### Adjusting biaxial strain in the (001) plane to reach a chosen mean nearest-neighbour distance in MgHgI4 (P-4m2)

This search varies the biaxial strain in the (001) plane for MgHgI4 (P-4m2). The target mean nearest-neighbour distance is 2.798 Å, within 0.001 Å. Each run is a calculation with PBE+D3(BJ) in GPAW 26.7.0. Only the settings -1.5, -0.75, 0, +0.75 and +1.5 % can be computed.

First run at 0 %. Result: 2.792 Å. The value is too low. We know that stretching a crystal usually moves its atoms apart. So we move to +1.5 %. The result is 2.798 Å. The result is close enough to the target. No further run is needed.